Which of 12 crystals of three elements reaches a density of 2.964 g/cm³, within 0.300 g/cm³? To answer this, the density is calculated with r2SCAN in VASP, one candidate after another. Each candidate's mean atomic mass is available beforehand and is given in the following table.

| candidate | structure | mean atomic mass (u) |
|---|---|---|
| MgCoO2 | R-3m | 28.81 |
| HfMo2N3 | C2/m | 68.74 |
| VBO4 | I-4 | 20.96 |
| YCo6Ge6 | P6/mmm | 67.56 |
| Cd4TeSe3 | Pmm2 | 101.77 |
| HfNbO4 | P2_12_12 | 55.90 |
| SbNO | Cc | 50.59 |
| Na5Cl4F | I4/mmm | 27.57 |
| Ca3SiSe | Imma | 45.46 |
| Pd6Si2Ge | P-6 | 85.26 |
| AlGa3Sb4 | P-43m | 90.40 |
| Sn4Se5S3 | Cm | 80.49 |

Earlier results for crystals of three elements show that those with a higher mean atomic mass mostly have a higher density, and this trend guides the choice of candidates. Starting with HfNbO4, the calculation gives a density of 7.739 g/cm³. The result lies above the target, so the next candidate should have a lower mean atomic mass. This is Na5Cl4F, whose mean atomic mass is 27.57 u, and it yields 2.084 g/cm³. Drawing a straight line through the two most recent results places the target near a mean atomic mass of 31.98 u, so MgCoO2, the closest of those left at 28.81 u, is calculated next and yields 5.115 g/cm³. After three runs, the search ends without a match. Taken together with the rule that guided the selection, the results so far place the wanted crystal at a mean atomic mass between 27.57 u and 28.81 u, yet none of the candidates still untried falls within that interval. The closest result obtained was that of Na5Cl4F, at 2.084 g/cm³.